# Adjustment of biaxial strain in the (100) plane to reach the required mean nearest-neighbour distance of YC2 (I4/mmm)

For YC2 (I4/mmm), the biaxial strain in the (100) plane was sought at which the mean nearest-neighbour distance equalled 1.694 Å to within 0.002 Å. All runs used PBE in GPAW. No runs could be made outside the settings 0, +1, +2 and +3 %.

A first calculation at 0 % returned 1.681 Å. Because stretching a crystal usually moves its atoms apart, and because the value so far was too low, the search continued with +2 %. This run gave 1.704 Å. A linear estimate from the last two results put the target at about +1.1 %. The run was made at +1 %, the closest setting, and gave 1.693 Å. The result met the target of 1.694 Å within the tolerance, so no further runs were made.